### The electron affinity across films that contain selenium and the search for a target value

Which of 9 films that contain selenium reaches an electron affinity of 4.34 eV within 0.03 eV? We answer this by calculating each candidate in turn with PBE in CP2K. The structures come from a prior relaxation with r2SCAN. The table below lists the band gap of every candidate from earlier calculations.

```
candidate          crystal structure    film  band gap (eV)
MgZnSe2(11-20)                  P3m1  10.4 Å            2.3
InAgSe2(110)                   I-42d   6.4 Å            1.5
CdPbSeS(11-20)                  P3m1   4.1 Å            0.8
Rb2Se(110)              antifluorite  23.0 Å            1.5
Ge2SnTe2Se(11-20)               P3m1   6.3 Å            0.7
Hg3Te2Se(100)                  I-4m2   9.0 Å            0.6
MgSe(110)                zinc blende   4.2 Å            3.1
ZnPbSeS(10-10)                P6_3mc   3.4 Å            1.5
HgSe(11-20)                 wurtzite   4.4 Å            1.5
```

Earlier work on films that contain selenium shows the electron affinity mostly falling as the band gap rises, so candidates with a larger band gap are expected to have a smaller electron affinity.

ZnPbSeS(10-10) comes first and gives 3.76 eV. Since the value lies below the target, we choose a smaller band gap and calculate Ge2SnTe2Se(11-20) (0.7 eV), which gives 4.32 eV. It is the crystal the search is after, so no further candidate is checked.